### Targeting a given longitudinal speed of sound within crystals that contain tin

To find a crystal with a longitudinal speed of sound of 4.195 km/s within 0.070 km/s among 11 crystals that contain tin, candidates are calculated one after another with PET-MAD-S 1.6 in UPET. Values of the volume per atom, known from earlier calculations, are given for each candidate in the table below.

\begin{tabular}{lrr}
\hline
candidate & structure & volume per atom (Å³) \\
\hline
CaCuAuSn2 & P2/m & 22.885 \\
Cs2SnI6 & Fm-3m & 44.926 \\
ZnCu2SnSe2S2 & Fmm2 & 21.459 \\
Al2Sn & Immm & 19.739 \\
Si7Sn5 & Cm & 25.844 \\
GeSn2Pb & P-4m2 & 33.634 \\
Si8Ge6Sn3Pb3 & Pm & 26.109 \\
GeSn2C & R3m & 21.894 \\
CdSn2As2 & R-3m & 24.769 \\
SnAs & rock salt & 23.904 \\
CdSnN2 & R3m & 15.773 \\
\hline
\end{tabular}

The choice is guided by earlier results for crystals that contain tin: in these, a larger volume per atom mostly comes with a lower longitudinal speed of sound.

1. First, ZnCu2SnSe2S2 is calculated, giving a longitudinal speed of sound of 4.458 km/s.
2. The next candidate, SnAs, has a larger volume per atom of 23.904 Å³, chosen because the last result was too high. Its result is 4.170 km/s.

With this result the crystal sought is found, and no further candidates are examined.